At what strain along [111] under uniaxial stress does TiN (rock salt) reach a maximum zone-centre phonon frequency without LO shift of 526 cm⁻¹, within 1 cm⁻¹? To find out, I run calculations with PBEsol in CP2K. The calculations can be set up at 0, +0.8, +1.6 and +2.4 %, and at no other settings.

Starting at 0 %, the calculation gives 533 cm⁻¹. The starting point was the extreme setting, and the value it produced was too high. Because no setting lies further out, the remaining candidates are all on one side. Running +1.6 % gives 526 cm⁻¹. The result is within the tolerance, so no further runs are needed. The search took two runs in total.